Searching crystals of space group Fmmm for a given mean nearest-neighbour distance

The task is to find, among 8 crystals of space group Fmmm, one whose mean nearest-neighbour distance is 2.7576 Å within 0.0300 Å. The mean nearest-neighbour distance comes from PET-MAD-S 1.6 calculations in UPET 0.3.1, run for one candidate at a time.

For each candidate the mean atomic mass is already available, as listed here.

```json
[
  {"candidate": "WMo4", "mean atomic mass (u)": 113.53},
  {"candidate": "Nb2F", "mean atomic mass (u)": 68.27},
  {"candidate": "In2H2ClF3", "mean atomic mass (u)": 40.51},
  {"candidate": "V2F", "mean atomic mass (u)": 40.29},
  {"candidate": "ZrTi2Zn2Sn2", "mean atomic mass (u)": 79.31},
  {"candidate": "Nb2W3", "mean atomic mass (u)": 147.47},
  {"candidate": "Cs2Pt3S4", "mean atomic mass (u)": 108.81},
  {"candidate": "Ta2F", "mean atomic mass (u)": 126.97}
]
```

In earlier results for crystals of space group Fmmm, the mean atomic mass and the mean nearest-neighbour distance mostly rise together. A higher mean atomic mass therefore points to a larger mean nearest-neighbour distance, and that guides the choice.

1. Starting with V2F, the calculated mean nearest-neighbour distance is 1.9065 Å.
2. That is too low, so the next pick has a higher mean atomic mass: Ta2F, with 126.97 u. It gives 2.0683 Å.
3. Since the value falls short, a candidate with a higher mean atomic mass comes next. That is Nb2W3 (147.47 u), which gives 2.7546 Å.

This is close enough to 2.7576 Å, and the search ends here after three runs.